Which of the crystals that contain aluminium has the wanted elastic constant C11?

Task: among 11 crystals that contain aluminium, find one with an elastic constant C11 of 90.01 GPa, within 8.00 GPa. Each candidate is calculated separately with PET-OMat-S in UPET. Earlier calculations give the formation energy of each candidate, listed in the table below.

| candidate | formation energy (eV/atom) |
|---|---|
| Al5CoAg2 (P-3m1) | -0.099 |
| AlCo6W (P-6m2) | -0.116 |
| HfAlWC (P-6m2) | -0.417 |
| Al3Co2Ag (P4/mmm) | -0.421 |
| TiAlAgRu (I-4m2) | -0.283 |
| AlInCo6N2 (P4/mmm) | -0.182 |
| Zn2AlPt3 (P4/mmm) | -0.725 |
| Al2NiAg (Heusler) | -0.262 |
| Al4In (R-3m) | 0.102 |
| AlNiCu2 (P4/mmm) | -0.299 |
| AlPtIr (P3m1) | -0.559 |

In earlier results for crystals that contain aluminium, crystals with a higher formation energy mostly show a lower elastic constant C11. That is the rule used here to select candidates. First, AlPtIr is calculated, giving 353.56 GPa. With the value above the target, Al4In is chosen for its higher formation energy of 0.102 eV/atom. It yields 88.22 GPa. This crystal matches the target of 90.01 GPa within the tolerance, so it is the one we were looking for.